Our aim was to find a candidate among 10 crystals of space group I4/m with a maximum zone-centre phonon frequency without LO shift within 2.0 cm⁻¹ of 919.5 cm⁻¹. The calculations were done one crystal at a time in the unnamed code with LDA.

Here are the mean nearest-neighbour distances of all the candidates, as found in earlier calculations.

```
candidate	mean nearest-neighbour distance (Å)
Sr2HfSnO6	2.1428
Ca2TaBiO6	2.0882
Sr2TaBiO6	2.1190
Sr2HfTiO6	2.0740
TaPb2BiO6	2.1271
TaSn2BiO6	2.1134
Sc2ZnSiO6	1.8350
Sr2HfPbO6	2.1546
Sr2ZrHfO6	2.1554
Ba2TaBiO6	2.1564
```

Previous results for crystals of space group I4/m suggest that the mean nearest-neighbour distance and the maximum zone-centre phonon frequency without LO shift tend to move in opposite directions: a larger mean nearest-neighbour distance mostly means a lower maximum zone-centre phonon frequency without LO shift. We let this guide our choice. We started with Sr2ZrHfO6, which gives 827.3 cm⁻¹. This is lower than we want, so we went to Sr2HfTiO6, whose mean nearest-neighbour distance of 2.0740 Å is smaller. We get 839.3 cm⁻¹. Since this is too low, the next candidate should have a smaller mean nearest-neighbour distance. We chose Sc2ZnSiO6 (1.8350 Å) and got 920.6 cm⁻¹. That is close enough, so this is the one.